# Share of In replaced by Ta as a means of setting the density of states near the Fermi level of In (bcc)

Using the unnamed code at the PBEsol level, we search for the share of In replaced by Ta at which In (bcc) attains a density of states near the Fermi level of 0.450 states/eV per atom, to within 0.040 states/eV per atom. Runs are available exclusively at 0, 37.5, 50, 87.5 and 100 %, and no intermediate settings were examined.

Starting at 50 %, we obtain 0.982 states/eV per atom. The value so far is above the target. To establish the direction of change, a second run is made at 37.5 %, returning 0.856 states/eV per atom. Although the last step approached the target, it fell short, so a run further on, at 0 %, is made. This yields 0.464 states/eV per atom. This value meets the target within the tolerance, and no further calculations are required.